Using MACE with MACE-MPA-0+D3(BJ), the Young's modulus is calculated for one candidate at a time, to find which of 10 crystals of space group I-4m2 has a value of 73 GPa, within 5 GPa. The table below lists the volume per atom of each candidate, taken from earlier calculations.

```
candidate   volume per atom (Å³)
ZrHfO4                      14.4
ZrGeO4                      12.8
In5AsP4                     26.5
Al3AsP2                     20.9
AlGa4As5                    22.8
ZnHg4Te5                    33.9
AlGa4Sb5                    28.7
ZrHfTiSiO8                  11.7
AlGa4P5                     20.2
TaNbB2O8                     9.0
```

Among crystals of space group I-4m2, the Young's modulus has mostly been found to decrease as the volume per atom becomes larger in earlier results, so this helped decide which candidate to try next. The first calculation is for AlGa4P5 and gives 105 GPa. The value is too high. The next choice is therefore AlGa4As5, which has a larger volume per atom of 22.8 Å³, and its result is 94 GPa. A linear estimate points to a volume per atom of about 27.8 Å³. Among the remaining crystals, AlGa4Sb5 is closest (28.7 Å³). For it, 67 GPa is found. A straight line through the two latest results points to a volume per atom near 27.4 Å³. The remaining candidate closest to this is In5AsP4 (26.5 Å³). The calculation yields 71 GPa. Since this lies within the tolerance, this crystal is the one being searched for.